This search looks for the biaxial strain in the (0001) plane at which the density of BiOF (R-3m) equals 8.697 g/cm³, to within 0.010 g/cm³. All runs are done with SevenNet-l3i5 in SevenNet. The available settings are -3.6, -2.4, -1.2 and 0 %, and no others can be run.

The first setting is 0 %, and it gives 8.459 g/cm³.

The current result is too low, and stretching a crystal usually lowers its density. The search therefore continues with -2.4 %, which gives 8.626 g/cm³.

A linear estimate from the last two runs points to about -3.4 %. The closest setting on offer is -3.6 %. It gives 8.703 g/cm³.

That lies within the tolerance around the target of 8.697 g/cm³. The search stops here.